We screen 13 crystals of space group I4/mmm for a Young's modulus of 139 GPa, within 20 GPa, calculating one candidate after another with PBEsol in the unnamed code.

Earlier calculations provide the volumes per atom below for the candidates.

```
candidate   volume per atom (Å³)
V7Ru                      12.883
AlFe7                     11.058
Zr2HfN3                   11.664
Fe3Co5                    10.739
ThRu2Sn2                  21.100
LaScSn                    28.403
Hf3C2N                    11.966
TaPd8                     14.706
Zr3RuN4                   11.322
Nb8In                     17.942
HfTi2N3                   10.138
Sc2Al2As3N                17.150
SrCaSb                    33.334
```

In crystals of space group I4/mmm, earlier results link a larger volume per atom mostly to a lower Young's modulus. This trend guides which candidate comes next. The search begins with Hf3C2N, at 483 GPa. The value is above the target. A candidate with a larger volume per atom, LaScSn at 28.403 Å³, gives 57 GPa. Since the value falls short of the target, ThRu2Sn2 follows, with a smaller volume per atom (21.100 Å³) and a result of 82 GPa. This is too low, so a crystal with a smaller volume per atom is next: Nb8In, at 17.942 Å³. It gives 113 GPa. Linear estimation from the last two results suggests a volume per atom near 15.293 Å³. Among the remaining crystals, TaPd8 with 14.706 Å³ is closest and gives 205 GPa. The last two results, joined by a straight line, point to a volume per atom of about 17.027 Å³. The nearest candidate left is Sc2Al2As3N (17.150 Å³), which gives 150 GPa. With the target of 139 GPa met within tolerance, this crystal ends the search. In total, six runs were made.